The question is which of 13 crystals that contain fluorine has a density of 2.938 g/cm³, within 0.200 g/cm³. I calculate the density with WC in SIESTA, one candidate at a time.

Each candidate's mean atomic mass, already known beforehand, is in the table below.

| candidate | structure | mean atomic mass (u) |
|---|---|---|
| Na2YTe2F | Cmmm | 68.2 |
| Rb2KScF6 | Fm-3m | 36.9 |
| InF3 | Fm-3m | 43.0 |
| Ca4ClF7 | Pm | 27.4 |
| K4LiF5 | R-3m | 25.8 |
| RbNaBi2F8 | P2/m | 56.5 |
| RbO3F | R3m | 30.5 |
| YF3 | Fm-3m | 36.5 |
| CuBiNF | P3m1 | 76.4 |
| ScCuNF | P3m1 | 35.4 |
| CsHfTlF6 | P3m1 | 70.0 |
| CaF2 | fluorite | 26.0 |
| AlCuNF | P3m1 | 30.9 |

I let earlier results for crystals that contain fluorine guide the choice. In those, the density is mostly higher where the mean atomic mass is higher.

The first candidate is AlCuNF, with a density of 4.369 g/cm³. That is too high, so I take a crystal with a lower mean atomic mass next: K4LiF5, whose mean atomic mass is 25.8 u. It gives 2.581 g/cm³. From the last two results, a straight line gives about 26.8 u for the mean atomic mass. I take Ca4ClF7 (27.4 u), the nearest candidate left, and get 3.041 g/cm³. This lies within the tolerance, so the search ends with this crystal after three runs.